### Using the pressure to reach a target lattice parameter c for Mg2ZnGe3S6 (P2/m)

The task: find the pressure at which Mg2ZnGe3S6 (P2/m) has a lattice parameter c of 8.7868 Å, give or take 0.0100 Å. Calculations with PBEsol, run in VASP, will answer it. Before you choose, check which settings are available. The calculations exist only for 0, 3, 6 and 9 GPa.

To begin, a run at 0 GPa yields 9.0674 Å. So far the value is too high. Since pressure usually shortens the lattice parameters, the next setting should lie on the side this points to, so we try 3 GPa. It gives 8.9576 Å. Next, we draw a straight line through the last two points. It meets the target near 7.7 GPa, so we run at 9 GPa, the closest setting, and get 8.7815 Å. This result is close enough to the target of 8.7868 Å, and the search stops here after three runs.